Among 8 crystals of three elements, we look for one with an effective electron mass of 0.321 mₑ, to within 0.009 mₑ. Candidates are calculated one after another with r2SCAN in VASP 6.6.1. From earlier calculations, the minimum direct gap of every candidate is known. The values are:

| candidate | minimum direct gap (eV) |
|---|---|
| Zn2HgS3 (P3m1) | 0.75 |
| Sr3Nb2O8 (R-3m) | 4.99 |
| ZnBeS2 (I-42d) | 3.58 |
| GaBP2 (R3m) | 1.53 |
| Al5Sb2P3 (R3m) | 1.04 |
| HfPbO3 (P4mm) | 3.08 |
| SiGeO4 (P321) | 4.63 |
| K3SiF7 (P4/mbm) | 7.15 |

Among crystals of three elements, a larger minimum direct gap has mostly gone with a larger effective electron mass in earlier results. The search uses this as a guide.

The first candidate is Zn2HgS3. Its effective electron mass comes out at 0.152 mₑ. Too low, so a larger minimum direct gap is chosen: ZnBeS2, at 3.58 eV. Result: 0.392 mₑ. A line through the last two points meets the target at a minimum direct gap of about 2.74 eV. HfPbO3, with 3.08 eV, lies closest and yields 0.320 mₑ. The tolerance is met, and the search ends with this crystal.